The aim is to find the thickness of a hydrogen-capped film with (110) faces at which SiGe (zinc blende) has a minimum direct gap of 1.109 eV, within 0.050 eV. Method: PW91 in VASP. Calculations can be done at 3.9, 5.9, 7.9 and 9.8 Å and at no other setting.

Starting at 7.9 Å gives 1.274 eV. The result is too high, and a single run cannot tell which way to move. At 3.9 Å it is 2.155 eV. The last step moved away from the target, so the search turns to 9.8 Å on the other side. It gives 1.121 eV. That result is close enough to 1.109 eV. The search stops after three runs.